At which pressure does the band gap of GeSe2 (I-42d) reach 1.49 eV, within 0.06 eV? We answer this with calculations using r2SCANh in VASP 6.6.1. Before these calculations, the crystal structures had been relaxed with a different method, HSE06. Runs are available at 0, 2, 4, 6 and 8 GPa and at no other settings.

Our starting point is 0 GPa, which gives 2.61 eV.
The value from the first run, made at the end of the range, is too high. The remaining settings all lie on one side, so 4 GPa comes next. It yields 1.97 eV.
We moved in the right direction, just not far enough. At 6 GPa we get 1.70 eV.
A straight line through the last two runs reaches the target at about 7.6 GPa. The nearest available setting is 8 GPa, which gives 1.49 eV.
That result is close enough to 1.49 eV, and we can stop.